A crystal with a Young's modulus of 116.5 GPa, within a tolerance of 8.0 GPa, is sought among 13 crystals of four elements. Calculations are performed one crystal at a time, with MACE-MPA-0 in MACE 0.3.16.

For each candidate, the volume per atom has been obtained in earlier calculations. These values are listed here.

```
candidate     structure  volume per atom (Å³)
RbKSb2O6         P4/mmm                 13.36
Bi2Sb2Te3Se3         Pm                 32.30
MgCd3Se2S2        P-42m                 27.43
CdHgTeS           P-4m2                 31.56
Ba2SbPO6          Fm-3m                 13.84
Sr2MgWO6          Fm-3m                 12.94
Ba2NbCoO6        P4/mmm                 13.92
FeNi2Ir3Si3        P3m1                 14.03
NaSn2BiO6            R3                 13.41
SrGdCuO4           I4mm                 12.79
Li4AlGa3O8           C2                 11.53
Na2TaNbO6           R-3                 12.31
VWCN               Pmm2                  9.61
```

Earlier results for crystals of four elements show that those with a larger volume per atom mostly have a lower Young's modulus. This is used to guide the choice of candidates.

The search begins with RbKSb2O6, giving 227.7 GPa. As the last result is too high, MgCd3Se2S2, with a larger volume per atom (27.43 Å³), was calculated next and gave 39.6 GPa. To bring the value up, the next pick had a smaller volume per atom. It was FeNi2Ir3Si3, whose volume per atom was 14.03 Å³, and the result was 109.2 GPa. With this result inside the tolerance, the search among the crystals was concluded after three runs.